### The minimum direct gap of crystals that contain gallium and the choice of a candidate

Among 12 crystals that contain gallium, one with a minimum direct gap of 3.038 eV to within 0.090 eV is sought. Each candidate in turn is calculated with PBE in FLEUR. Before these calculations, the structures were relaxed with PBEsol.

The search can draw on the mean atomic mass of each candidate, already known and given in the table below.

<table>
<tr><th>candidate</th><th>structure</th><th>mean atomic mass (u)</th></tr>
<tr><td>AlGaCu2O4</td><td>P-3m1</td><td>36</td></tr>
<tr><td>ScAlGaN3</td><td>I4mm</td><td>31</td></tr>
<tr><td>InGaZnO4</td><td>R3m</td><td>45</td></tr>
<tr><td>Al2GaSb3</td><td>P3m1</td><td>81</td></tr>
<tr><td>TaGaC2</td><td>P6_3mc</td><td>69</td></tr>
<tr><td>ScAlGa2O6</td><td>R3</td><td>31</td></tr>
<tr><td>ScGaO3</td><td>P6_3/mmc</td><td>33</td></tr>
<tr><td>NbGaO4</td><td>I-4m2</td><td>38</td></tr>
<tr><td>Ga4C3</td><td>R-3m</td><td>45</td></tr>
<tr><td>GaBiO3</td><td>cubic perovskite</td><td>65</td></tr>
<tr><td>ScGaCu2O4</td><td>P-3m1</td><td>38</td></tr>
<tr><td>AlGaO3</td><td>R3m</td><td>29</td></tr>
</table>

Previous results for crystals that contain gallium show mean atomic mass and minimum direct gap mostly moving in opposite directions, those with a higher mean atomic mass having a smaller minimum direct gap. This guides the selection.

For ScAlGa2O6, the first candidate, the calculated minimum direct gap is 4.265 eV. To bring the value down, a crystal with a higher mean atomic mass is needed. InGaZnO4, with 45 u, gives 1.279 eV. To raise the value, a crystal with a lower mean atomic mass is needed. ScGaO3, with 33 u, gives 3.098 eV. This crystal is therefore the one sought, and the search ends.